The aim was to find, among 9 crystals that contain titanium, a crystal whose formation energy is −0.4631 eV/atom to within 0.0800 eV/atom. Each candidate was calculated separately using PBE in SIESTA. The volume per atom of each candidate is known from earlier calculations and is listed below.

```
candidate,volume per atom (Å³)
ZrHfTiN3 (P3m1),11.3
TiAg (P4/nmm),17.6
TiTaV2O8 (P2/m),10.8
TiSi2 (fluorite),17.7
Ti7Nb2 (P-6m2),17.5
TiRuBi2O6 (Pmm2),13.1
TiNiSiGe (Pm),14.6
Ti2Pd3 (Cmcm),15.7
TiTaN (P3m1),13.0
```

Earlier results for crystals that contain titanium show that those with a larger volume per atom mostly also have a higher formation energy, and this is used to guide the choice of candidates.

The calculation for TiSi2, the first candidate, gives 0.1643 eV/atom. That is too high, so the next candidate should have a smaller volume per atom: TiNiSiGe, at 14.6 Å³. It gave −0.3682 eV/atom. The value is too high. Moving to a smaller volume per atom, the next candidate was TiRuBi2O6, with 13.1 Å³, and it gave −1.4859 eV/atom. I have to report that the search did not turn up the crystal. From the data collected so far, and following the selection rule, its volume per atom ought to lie between 13.1 Å³ and 14.6 Å³. No candidate that has not yet been tried sits in that window. For reference, the closest result was −0.3682 eV/atom for TiNiSiGe.